Which of 11 crystals of space group R-3m has a density of 6.30 g/cm³, within 0.20 g/cm³? We calculate the density for one candidate at a time, with PBE in VASP 6.6.1.

The table gives the known mean atomic mass of each candidate.

| candidate | mean atomic mass (u) |
|---|---|
| Sc2Al3Fe | 37.78 |
| HfNb4C5 | 61.02 |
| TaNb3C2N2 | 63.96 |
| HfTiC2 | 62.59 |
| ScCuF4 | 30.75 |
| Ru3W2 | 134.18 |
| Zr2Ti3N5 | 39.61 |
| KYF4 | 34.00 |
| CaMgI2F2 | 59.36 |
| TiSiN2 | 25.99 |
| Al4Rh | 42.17 |

Among crystals of space group R-3m, a higher mean atomic mass mostly goes with a higher density, as earlier results show. This guides our next pick. First we calculate HfTiC2. We get 9.12 g/cm³. Too high. Zr2Ti3N5 has a lower mean atomic mass, 39.61 u. Its result is 6.19 g/cm³. This crystal meets the target. No further calculation is needed.